Calculations with PET-OMAD-S in UPET 0.3.1 determine the biaxial strain in the (110) plane at which the in-plane stress of ZrNbSi2O8 (I-4m2) comes to -4.900 GPa, within 0.900 GPa. Runs can be performed at -3, -1.5, +1.5 and +3 % and at no other setting.

The search begins at -3 %, giving -9.384 GPa. The value so far is too low. Since more stretching needs more tensile stress, the next setting is +1.5 %, which gives 4.385 GPa. The last two runs, joined by a straight line, reach the target at about -1.5 %. The run at -1.5 %, the nearest setting, yields -4.571 GPa. The target -4.900 GPa is met within the tolerance, which ends the search after three runs.

All runs described above, in order of execution:

| strain (%) | in-plane stress (GPa) |
|---|---|
| -3 | -9.384 |
| 1.5 | 4.385 |
| -1.5 | -4.571 |